## Mo3P (I-42m): reaching a target volume per atom by varying the biaxial strain in the (001) plane

The task is to find the biaxial strain in the (001) plane at which Mo3P (I-42m) has a volume per atom of 14.135 Å³. A deviation of 0.030 Å³ is allowed. Each run uses r2SCAN in VASP. The calculations can be done only at -3.6, -2.4, -1.2 and 0 %.

We start at 0 %. The result is 14.484 Å³.

The result so far is too high. We know that stretching a crystal usually gives it more volume. So the next run uses -1.2 %. It gives 14.296 Å³.

The last two runs give a linear estimate of about -2.2 %. The nearest available setting is -2.4 %. There we get 14.120 Å³.

The value lies within the tolerance. We stop after three runs.